# Ionisation energy among films that contain silicon

Question: which of 14 films that contain silicon has an ionisation energy of 8.1 eV, within 0.2 eV? The ionisation energy is calculated with PBE in CP2K 2026.2, one candidate at a time. The atomic positions and cells were relaxed with PBEsol before this step.

From earlier calculations, the band gap is known for every candidate. It is listed below.

| candidate | crystal structure | film | band gap (eV) |
|---|---|---|---|
| SiGe2(11-20) | P3m1 | 5.9 Å, H-capped | 1.502 |
| TiSiC2(10-10) | P6_3mc | 8.4 Å | 0.645 |
| TiSiN2O(010) | Cc | 11.6 Å | 1.842 |
| SiO2(001) | P4_32_12 | 7.0 Å | 3.495 |
| MgSiO3(100) | Pnma | 4.9 Å | 3.325 |
| Ge2SiN4(010) | P2_1/m | 4.6 Å | 0.501 |
| Si2Ge(11-20) | P3m1 | 5.9 Å, H-capped | 1.556 |
| SnSiO4(110) | C222_1 | 15.3 Å | 2.610 |
| Si3GeBr(010) | – | 13 Å, H-capped, Br at the surface | 0.621 |
| Si2Ge3Sn(010) | Imm2 | 6.1 Å, H-capped | 0.998 |
| SiGeN2O(100) | P2_1 | 4.8 Å | 2.798 |
| Zn2SiO4(110) | I-42d | 12.4 Å | 2.257 |
| ZrSiC2(11-20) | P6_3mc | 8.4 Å | 0.265 |
| Si3Ge(11-20) | R3m | 5.8 Å, H-capped | 1.622 |

Among films that contain silicon, earlier results link the two properties. When the band gap is larger, the ionisation energy is mostly higher. The choice follows this.

SiGe2(11-20) is calculated first. It gives 4.7 eV. The last result is too low. So a crystal with a larger band gap is next: MgSiO3(100), with 3.325 eV. It gives 6.0 eV. The value falls short. The choice moves to a larger band gap: SiO2(001), at 3.495 eV. It gives 8.1 eV. That is close enough to 8.1 eV. This crystal is the answer.